Which of 10 crystals that contain silicon has a formation energy of −2.74 eV/atom, to within 0.10 eV/atom? Candidates are calculated one after another with MACE-MPA-0+D3(BJ) in MACE 0.3.16. The mean nearest-neighbour distance of each candidate is known from earlier calculations and is listed below.

```
candidate     structure  mean nearest-neighbour distance (Å)
Si2SnC3            P3m1                                 1.92
SiBiTe3           P-31m                                 2.61
Mg2SiGeO6            Cc                                 1.76
Si2GePb3Cl18        R32                                 2.35
SiO2             P6_422                                 1.62
LuNbSi2O8         I-4m2                                 1.72
HfSiC2              R3m                                 1.97
ZrSiO4             Cmmm                                 1.85
ZrHfSi2O8         I-4m2                                 1.72
Mg2SiGeO6            R3                                 1.86
```

Earlier results for crystals that contain silicon show that those with a larger mean nearest-neighbour distance mostly have a higher formation energy. This trend guides the choice of the next candidate.

The initial calculation, for Si2GePb3Cl18, returns −1.20 eV/atom.

Too high, so HfSiC2 is tried next, with a smaller mean nearest-neighbour distance of 1.97 Å. Its result is 0.08 eV/atom.

The result for HfSiC2 moved away from the target, contrary to the rule of thumb, which shows that the mean nearest-neighbour distance alone does not decide the outcome. The search continues. With the value too high, SiO2 is chosen next for its smaller mean nearest-neighbour distance of 1.62 Å. The calculation returns −2.99 eV/atom.

Too low. The search turns to LuNbSi2O8, whose mean nearest-neighbour distance of 1.72 Å is larger, and finds −3.12 eV/atom.

With LuNbSi2O8, the value departs from the target rather than approaching it, so the mean nearest-neighbour distance cannot be the sole guide. The search is continued. With the value too low, Mg2SiGeO6 (Cc) is chosen next for its larger mean nearest-neighbour distance of 1.76 Å. The calculation returns −2.71 eV/atom.

This crystal therefore meets the target of −2.74 eV/atom within the tolerance and is the one sought.